## Which of the crystals of space group P4/mmm meets a target formation energy

Target: a formation energy of -2.53 eV/atom, within 0.10 eV/atom. Candidates: 12 crystals of space group P4/mmm. Method: r2SCAN in VASP 6.6.1, one calculation per candidate.

From previous calculations, the mean nearest-neighbour distance of every candidate is known. The table lists them.

| candidate | mean nearest-neighbour distance (Å) |
|---|---|
| Cd7Ge | 3.11 |
| BaYFe2O5 | 2.13 |
| BaSn2PbO6 | 2.22 |
| ZrNbPb2O6 | 2.21 |
| TaRuPb2O6 | 2.13 |
| TlCoF3 | 2.22 |
| KMg4As2P | 2.75 |
| Ti3NbMo4 | 2.75 |
| Ba2TaAlO6 | 2.13 |
| ZnAgRe2 | 2.61 |
| ZrHf2NbN4 | 2.23 |
| Rb2ScTlCl6 | 2.80 |

In earlier results for crystals of space group P4/mmm, a higher formation energy mostly came with a larger mean nearest-neighbour distance, so the mean nearest-neighbour distance serves as a guide. For the first candidate, Rb2ScTlCl6, the calculated formation energy is -1.94 eV/atom. Too high, so the next pick has a smaller mean nearest-neighbour distance. That is KMg4As2P, at 2.75 Å, and it comes out at -0.79 eV/atom. Contrary to the rule of thumb, KMg4As2P moved the result away from the target. Other factors besides mean nearest-neighbour distance are at work, so the search continues. Since the value is too high, the next candidate should have a smaller mean nearest-neighbour distance. I take ZrHf2NbN4 (2.23 Å), which yields -1.78 eV/atom. Above target. Next is BaYFe2O5, chosen for its smaller mean nearest-neighbour distance (2.13 Å), and it gives -2.56 eV/atom. That is a match, which ends the search after four runs.